Finding the strain along [100] under uniaxial stress at which Ge3SnO8 (C2/m) reaches a target minimum direct gap

Question: at which strain along [100] under uniaxial stress does the minimum direct gap of Ge3SnO8 (C2/m) reach 3.12 eV, within 0.01 eV? Calculations with G0W0@PBE in VASP answer it. These calculations use structures relaxed earlier with r2SCAN. Runs are possible only at -2, -1, 0, +1 and +2 %.

Starting at -2 %, the calculation returns 3.27 eV. The first run uses the setting at one end of the range and gives a value that is too high. Only settings on one side remain, so 0 % comes next. It gives 3.18 eV. A straight line through the last two runs reaches the target near +1.3 %. The nearest available setting is +1 %, which gives 3.14 eV. The change points the right way but falls short. We continue to +2 % and get 3.11 eV. The value falls within the tolerance. No further run is needed. Interpolation between the runs gives about +1.67 % for exactly 3.12 eV.